### Finding the share of Te replaced by S that gives PbTe (rock salt) a target volume per atom

At what share of Te replaced by S does PbTe (rock salt) reach a volume per atom of 33.07 Å³, to within 0.40 Å³? To find out, we run r2SCAN calculations in VASP at several settings. The settings available for a run are 0, 25, 50, 75 and 100 %, and nothing in between.

To begin, we calculate at 50 %. The result is 31.12 Å³. That is too low, and one run does not tell us which way to go, so we try 25 % next. It gives 33.07 Å³. This is within the tolerance of the target, so the search stops here.